The task is to find the biaxial strain in the (100) plane at which GaCuS2 (I-42d) has a volume per atom of 19.05 Å³, allowing a deviation of 0.02 Å³. To do so, we perform calculations with CHGNet 0.3.0 in the chgnet package. In the present case, a calculation can be run at -1.2, 0, +1.2 and +2.4 % only.

The first run, at 0 %, gives 19.09 Å³.

The value so far is too high. We know that stretching a crystal usually gives it more volume, so the next setting to try is -1.2 %. It gives 19.00 Å³. The search ends without a setting that meets the tolerance. The target of 19.05 Å³ lies between the results for -1.2 % and 0 %, which are neighbouring settings, but neither result is close enough. The closer of the two is 0 %, with 19.09 Å³. A straight line between the two results reaches the target at about -0.5 %.